## Screening of crystals of space group Fd-3m by shear modulus

A crystal with a shear modulus of 64.47 GPa, to within 6.00 GPa, is to be found among 8 crystals of space group Fd-3m. Each candidate is calculated in turn with PET-OMAD-S in UPET.

Values of the volume per atom from earlier calculations are given below for all candidates.

| candidate | volume per atom (Å³) |
|---|---|
| LiCd | 18.0 |
| Si3N4 | 8.3 |
| Ge3N4 | 9.9 |
| Ge3P4 | 19.0 |
| ZrS2 | 22.6 |
| Tl2BrCl | 33.4 |
| NbW | 16.5 |
| Ge3As4 | 22.1 |

Earlier results for crystals of space group Fd-3m show that those with a larger volume per atom mostly have a lower shear modulus. This was used to guide the choice of candidates. The search begins with Ge3P4, which gives 21.49 GPa. The last value lies below the target. Moving to a smaller volume per atom, NbW (16.5 Å³) is calculated, and 66.99 GPa is obtained. The target 64.47 GPa is thereby met, so this crystal was taken as the one looked for.